### Search for a target density of states near the Fermi level among crystals of space group Imm2 that contain oxygen

Using PBEsol in GPAW, I went through 9 crystals of space group Imm2 that contain oxygen one at a time to find one with a density of states near the Fermi level of 0.45 states/eV per atom, allowing 0.01 states/eV per atom. The table below lists the mean nearest-neighbour distance of each candidate, taken from earlier calculations.

\begin{tabular}{lr}
\hline
candidate & mean nearest-neighbour distance (Å) \\
\hline
Ti3SnO4 & 2.103 \\
Ti3GeO4 & 2.081 \\
KLaRu2O6 & 2.063 \\
SrZrFe2O6 & 1.988 \\
SrCaTa2O6 & 2.112 \\
Ti3SiO4 & 2.076 \\
SrCaRu2O6 & 2.050 \\
SrCaNb2O6 & 2.105 \\
KAlRu2O6 & 1.916 \\
\hline
\end{tabular}

In earlier results for crystals of space group Imm2 that contain oxygen, the density of states near the Fermi level was mostly lower when the mean nearest-neighbour distance was larger, which I used to pick the next candidate. My first pick was SrZrFe2O6, with a result of 0.54 states/eV per atom. Too high, so I moved to a larger mean nearest-neighbour distance and tried SrCaRu2O6, whose mean nearest-neighbour distance is 2.050 Å. The result was 0.56 states/eV per atom. The step to SrCaRu2O6 led away from the target, against expectation, so the mean nearest-neighbour distance did not tell the whole story. The search continued. Since the value was too high, I went for Ti3SnO4, with a larger mean nearest-neighbour distance of 2.103 Å. It came out at 0.45 states/eV per atom. The result was within the tolerance, so the search among the crystals ended here after three runs.